# Search over share of Mg replaced by Zn for the target mean nearest-neighbour distance of Mg4SiSnO8 (F-43m)

Runs with r2SCAN in the unnamed plane-wave code determine at which share of Mg replaced by Zn the mean nearest-neighbour distance of Mg4SiSnO8 (F-43m) equals 1.8694 Å, within 0.0005 Å. The search is limited to the settings 0, 25, 50, 75 and 100 %.

We start at 0 % and obtain 1.8669 Å. The opening run at the extreme setting falls short of the target. This leaves settings on one side only, and 50 % comes next, with a result of 1.8703 Å.

Between 0 % and 50 % the result crosses the target, so we run at 25 % and get 1.8679 Å. Both neighbouring settings, 25 % and 50 %, miss the tolerance, although their results lie on either side of the target of 1.8694 Å. Of the two, 50 % is closer, with 1.8703 Å. A linear estimate puts the target at about 41 %.